The question is which biaxial strain in its plane gives GaInSeS (single layer) an effective hole mass of 0.69 mₑ, within 0.01 mₑ. It was answered by calculations with WC in PySCF 2.15.1. Structures were relaxed with r2SCAN first, and the properties were then calculated on those fixed structures with a different method. Bear in mind that we can only look at -0.75, 0, +0.75 and +1.5 %, since those are the settings for which runs can be done here.

At 0 %, the starting point, the result is 0.65 mₑ.

Too low so far, and one point is not enough to choose a direction. The second run, at +1.5 %, gives 0.59 mₑ.

A straight-line estimate through the last two runs lands at about -1.00 %. Since -0.75 % is the nearest available setting, that was run next, giving 0.69 mₑ.

That is close enough to the target of 0.69 mₑ, and the search ends.